**The volume per atom of HfTi2CrN4 (P2/m) as a function of biaxial strain in the (001) plane**

The aim of this series is to determine at which biaxial strain in the (001) plane the volume per atom of HfTi2CrN4 (P2/m) reaches 9.90 Å³, within 0.01 Å³. Calculations with PET-OMat-S in UPET are used to answer this. The available settings are limited to -0.8, 0, +0.8 and +1.6 %, and calculations at intermediate values are not possible.

The initial run was made at +1.6 % and produced 10.18 Å³. The value obtained so far is too high. Since stretching a crystal usually gives it more volume, the next run was made at +0.8 %, which gives 10.08 Å³. A linear estimate from the last two results places the target at about -0.64 %. The run was made at -0.8 %, the closest setting available, and yielded 9.90 Å³. This lies within the tolerance of the target, and the search is concluded after three runs.